# Finding a crystal with a given maximum atomic spin moment among crystals of space group Fm-3m

We searched 11 crystals of space group Fm-3m for one with a maximum atomic spin moment of 0.8 μB, within 0.1 μB, computing the maximum atomic spin moment of each candidate in turn with LDA in FLEUR MaX-R8.1. Before the calculations, the structures were relaxed with a different method, PBEsol. From earlier calculations, the candidates have the following values of density of states near the Fermi level.

```
candidate   DOS within 0.2 eV of the Fermi level (states/eV per atom)
FeNi6Pt                                                           1.2
AlCo3                                                             1.4
Fe2SnPbO6                                                         0.4
MnFeNi6                                                           0.9
Sr2CuSbO6                                                         0.3
Rb3CeF6                                                           0.5
MnFePt6                                                           0.9
Ba2CeRuO6                                                         0.5
Na3CeF6                                                           0.5
MnFePd6                                                           0.9
Cs2DyCuCl6                                                        1.8
```

In earlier results for crystals of space group Fm-3m, the maximum atomic spin moment was mostly larger where the density of states near the Fermi level was higher. The search uses this as a guide.

Starting with MnFeNi6, we obtain 2.9 μB. The result exceeds the target, so the next choice was Sr2CuSbO6, with its lower density of states near the Fermi level of 0.3 states/eV per atom. It gives 0.0 μB. The value is below the target, and the next candidate therefore has a higher density of states near the Fermi level. For Rb3CeF6, with 0.5 states/eV per atom, the result is 0.8 μB. The target, 0.8 μB, is thus matched within the tolerance, and the search ends with this crystal after three runs.